The question is which of these 9 crystals of space group P4/mmm has a Young's modulus of 91.1 GPa, within 4.0 GPa. The Young's modulus is calculated with PET-OMAD-S in UPET 0.3.1, one candidate at a time.

Earlier calculations give the volume per atom for every candidate, listed below.

```
candidate  volume per atom (Å³)
CsCaIBr2                 38.817
SrHf2W2S6                19.238
BaHf2W2S6                19.636
HfTaC2                   11.500
AlNi                     11.735
Ge5As3                   19.070
LaYS2                    22.547
Al2NiRh                  12.543
Ti2CuAg                  14.947
```

Earlier results for crystals of space group P4/mmm show that those with a larger volume per atom mostly have a lower Young's modulus. That guides the choice of the next candidate. The search begins with Al2NiRh, which gives 190.4 GPa. The last result lies above the target. Going to a larger volume per atom, the choice is BaHf2W2S6 with 19.636 Å³, giving 124.0 GPa. Linearly, the last two results point to a volume per atom near 23.150 Å³. The next candidate is LaYS2, whose volume per atom of 22.547 Å³ is nearest, and it gives 90.1 GPa. After three runs, the target is met by LaYS2 with 90.1 GPa.